A target c-axis product of resistivity and mean free path of 5.614 ×10⁻¹⁶ Ω m² for HfRu (CsCl type), within 0.700 ×10⁻¹⁶ Ω m², is approached by varying the share of Hf replaced by Al, with each run computed using PBEsol in VASP. Only the settings 0, 33.3, 66.7 and 100 % were accessible to the calculations.

An initial run at 0 % yields 19.985 ×10⁻¹⁶ Ω m². The value from the first run at an extreme setting was found to be too high, which left settings on one side only. 66.7 % was taken next and gave 11.834 ×10⁻¹⁶ Ω m². Since the target has not yet been reached, the setting is moved further in the same direction to 100 %, where 5.616 ×10⁻¹⁶ Ω m² is obtained. The tolerance is therefore satisfied, and the search was completed after three runs.